Selecting crystals that contain indium by their Young's modulus

Calculations with PET-MAD-S 1.6+D3(BJ) in UPET were used to find which of 15 crystals that contain indium has a Young's modulus of 97.11 GPa, within 7.00 GPa. We calculated one candidate at a time.

The table below lists the volume per atom of each candidate, taken from earlier calculations.

| candidate | structure | volume per atom (Å³) |
|---|---|---|
| Ga3In3Sb2As4 | Cm | 27.132 |
| GaIn3Se4 | Pm | 27.940 |
| In8Te3Se3S2 | Pm | 30.766 |
| Al5InAs2P4 | Cm | 21.828 |
| GaIn5Sb4P2 | Cm | 30.169 |
| InBiSb4Te9 | Cm | 32.810 |
| Ga3In3Sb2As2P2 | Pmm2 | 26.187 |
| Y2AlGa3In2N8 | Pm | 13.780 |
| GaIn3P4 | P-43m | 23.912 |
| Y3AlGa3InN8 | Pm | 14.057 |
| AlInAsP | Pmm2 | 23.874 |
| YGa4InN6 | Cm | 12.785 |
| Al3GaIn2N6 | P31m | 12.064 |
| Al2In2BAs5 | Cm | 22.418 |
| AlGaInN3 | P3m1 | 12.271 |

For crystals that contain indium, earlier results indicate that the Young's modulus is mostly lower where the volume per atom is larger. The choice of candidates follows this trend.

The first calculation, for In8Te3Se3S2, gave 36.95 GPa. The value was too low. The next candidate, AlInAsP, has a smaller volume per atom of 23.874 Å³, and it gave 88.56 GPa. From the last two results, a linear estimate puts the target at a volume per atom of roughly 22.732 Å³. Among those left, Al2In2BAs5 is nearest with 22.418 Å³. It yielded 99.88 GPa. It is therefore the crystal that was looked for. The search required three runs.